## A wanted volume per atom among crystals of space group Cmcm that contain oxygen: work so far

I have 11 crystals of space group Cmcm that contain oxygen to choose from, and I want one with a volume per atom of 14.01 Å³ within 0.30 Å³. I compute the volume per atom for one candidate at a time, with rigid-ion Morse in LAMMPS 22 Jul 2025.

The mean atomic mass of each candidate is already known and is listed below.

| candidate | mean atomic mass (u) |
|---|---|
| CaZrO3 | 35.9 |
| Li4SnO4 | 23.4 |
| SrZnO2 | 46.2 |
| BaSrZrO4 | 54.3 |
| MgSn2O5 | 42.7 |
| Li4GeO4 | 18.3 |
| Al2SnO5 | 31.6 |
| Al2O3 | 20.4 |
| Li4SiO4 | 13.3 |
| BaSrZr2O6 | 50.3 |
| BaSr2O3 | 60.1 |

To choose the next candidate, I relied on earlier results for crystals of space group Cmcm that contain oxygen: in these, a higher mean atomic mass mostly comes with a larger volume per atom.

Starting with Li4GeO4, I get 9.81 Å³ for the volume per atom. The value is below the target. I therefore chose CaZrO3, with its higher mean atomic mass of 35.9 u, and got 13.18 Å³. From a linear estimate over the last two runs, the mean atomic mass should be about 40.2 u. The closest remaining candidate is MgSn2O5 at 42.7 u, which gives 12.99 Å³. Against the rule of thumb, MgSn2O5 took the result further from the target. The mean atomic mass is clearly not the only factor, and the search goes on. Since the result is too low, I moved to SrZnO2, whose mean atomic mass is higher at 46.2 u. The result is 13.95 Å³. I therefore ended the search here, since this is the crystal I set out to find.